Using the unnamed code and rVV10, the maximum zone-centre phonon frequency without LO shift is calculated for candidates from a set of 10 crystals of space group P3m1, one at a time, until a value within 10.00 cm⁻¹ of 254.98 cm⁻¹ is found. The bulk modulus of each candidate, known from earlier calculations, is listed below.

| candidate | bulk modulus (GPa) |
|---|---|
| GeSnSeS3 | 37.1 |
| W4TeS7 | 57.6 |
| GeBi3SbTe7 | 36.0 |
| SnBiBr | 30.1 |
| Ga3InSe4 | 30.1 |
| TaW3Se2S6 | 56.9 |
| Ga3InTe4 | 25.9 |
| HfZnGe2O5 | 51.3 |
| W2Te3Se | 43.4 |
| Ga3InS4 | 34.0 |

Selection rule, valid for crystals of space group P3m1: a higher bulk modulus mostly indicates a higher maximum zone-centre phonon frequency without LO shift, according to earlier results.

1. Candidate 1: Ga3InSe4. Calculated maximum zone-centre phonon frequency without LO shift: 280.73 cm⁻¹.
2. To lower the result, Ga3InTe4 is chosen, whose bulk modulus is lower (25.9 GPa). Its value is 259.31 cm⁻¹.

The search is complete: the crystal sought has been identified after two runs.